Among 10 crystals of three elements, the goal is an effective hole mass of 0.657 mₑ, within 0.020 mₑ. Candidates are calculated individually with WC using SIESTA.

The table below lists the minimum direct gap of each candidate, as known from earlier calculations.

```
candidate         structure  minimum direct gap (eV)
Zn2Cd3Te5               R3m                     0.75
LuYO3                I4/mcm                     1.93
Cd8Se3S5               P3m1                     0.68
RbInS2               I4/mcm                     2.13
TlCdI3                 Cmcm                     2.05
HgPbS2                 P3m1                     1.20
CaSiO3     cubic perovskite                     4.75
CuAuI2                 P3m1                     0.51
InTl2I3                Cmmm                     1.32
NaBiO2                 R-3m                     1.44
```

For crystals of three elements, earlier results show that those with a larger minimum direct gap mostly have a larger effective hole mass. That helps decide which candidate to try next. The first candidate is LuYO3, with an effective hole mass of 0.842 mₑ. The value is above the target. A crystal with a smaller minimum direct gap is needed, so I took NaBiO2 (minimum direct gap of 1.44 eV), and it gives 2.422 mₑ. Against the trend, NaBiO2 ends up further from the target. That means the minimum direct gap does not account for everything. Since the result is too high, I moved to a crystal with a smaller minimum direct gap, namely CuAuI2 (0.51 eV), which gives 0.283 mₑ. Fitting a straight line to the last two results suggests a minimum direct gap of about 0.67 eV. Among the remaining candidates, Cd8Se3S5 (0.68 eV) is nearest, and it gives 0.327 mₑ. This is too low. Going to a larger minimum direct gap leads to HgPbS2, at 1.20 eV, which gives 0.653 mₑ. So this is the one, and the search ends after five runs.